For Li12Au4SO11 (Amm2), the question is which strain along [010] under uniaxial stress gives a band gap of 1.497 eV within 0.005 eV. It is answered with PBEsol calculations, run in the unnamed plane-wave code. Calculations can be run only at the settings -0.75, 0, +0.75 and +1.5 %, so the answer has to be taken from among these values.

A first run is made at 0 %. It gives 1.481 eV.

This lies below the target. To see which way the value moves, a second run is made at -0.75 %, which gives 1.498 eV. This is close enough to the target to fall within the tolerance, and the search finishes with two runs.